Our goal is a crystal with an ionisation energy of 4.52 eV, within 0.07 eV, chosen from 12 films with (110) faces that contain selenium. The calculations use PBEsol in GPAW, and we run them for one candidate at a time.

Earlier calculations give us the mean nearest-neighbour distance of every candidate. These values are collected in the following table.

```
candidate          crystal structure    film  mean nearest-neighbour distance (Å)
HfTiSe4(110)                I4_1/amd  12.5 Å                                 2.42
MgSe(110)                zinc blende   4.2 Å                                 2.50
Sn4Pb2Te3Se3(110)               P2/m   7.6 Å                                 2.82
LiGaSe2(110)                   I-42d   6.2 Å                                 2.39
GeSnTeSe(110)                   P4mm  11.8 Å                                 2.67
ZnSe(110)                zinc blende  12.0 Å                                 2.40
TiSnSe4(110)                    Imma   7.8 Å                                 2.51
SrSe(110)                  rock salt  11.0 Å                                 3.03
LiAsSe2(110)                    C2/m  10.8 Å                                 2.46
CaSe(110)                  rock salt   8.3 Å                                 2.83
SnSeS(110)                      Imma  10.6 Å                                 2.56
BeSe(110)                zinc blende   5.4 Å                                 2.18
```

Let us use what is already known about films with (110) faces that contain selenium. For these crystals, earlier results show that a larger mean nearest-neighbour distance mostly comes with a lower ionisation energy, and this helps us decide which candidate to try.

Our first choice is LiGaSe2(110), and the calculation gives 5.93 eV. The result is above the target. Moving to a larger mean nearest-neighbour distance leads to Sn4Pb2Te3Se3(110), whose mean nearest-neighbour distance is 2.82 Å. The calculation gives 4.86 eV. From a straight line through the two most recent results, we aim for a mean nearest-neighbour distance of about 2.96 Å. The nearest candidate left is SrSe(110), at 3.03 Å, and the calculation gives 4.04 eV. The last two results define a straight line, and that line meets the target at a mean nearest-neighbour distance of about 2.91 Å. Of the remaining candidates, CaSe(110), with 2.83 Å, is the best match. It gives 4.48 eV. That is within the tolerance, which means we have found the crystal we wanted.